This search looks for the biaxial strain in the (001) plane at which CoSi2 (fluorite) has a strain normal to the plane of 1.2 %, within 0.1 %. Each run uses LDA in CP2K 2026.2. Runs are available only at -1, -0.5, +0.5 and +1 %.

Starting at +1 %, the calculation gives -1.1 %. The last result was too low. The next setting was chosen on the side indicated by a known effect. That effect is that a crystal that is stretched in a plane usually gets thinner across it. With -0.5 %, the value is 0.6 %. A straight line through the last two results meets the target near -1.03 %. The run at -1 % gives 1.2 %. The search finished after three runs. The last result is within the tolerance.